# Reaching a set mean nearest-neighbour distance in TiSe2 (single layer) by varying the share of Ti replaced by Zr

Which share of Ti replaced by Zr puts the mean nearest-neighbour distance of TiSe2 (single layer) at 2.561 Å, within 0.007 Å? Calculations with PBE in the unnamed code settle it. Runs are only available at 0, 33.3, 66.7 and 100 %.

I started at 100 % and got 2.704 Å. The value from the first run, at the edge of the available settings, is too high. That leaves one direction only, and 33.3 % gives 2.592 Å. Drawing a straight line through the last two results gives about 15 %. At 0 %, the closest setting, the result is 2.564 Å. Close enough to 2.561 Å, so that ends the search after three runs.

The runs described above, in order:

| share replaced (%) | mean nearest-neighbour distance (Å) |
|---|---|
| 100 | 2.704 |
| 33.3 | 2.592 |
| 0 | 2.564 |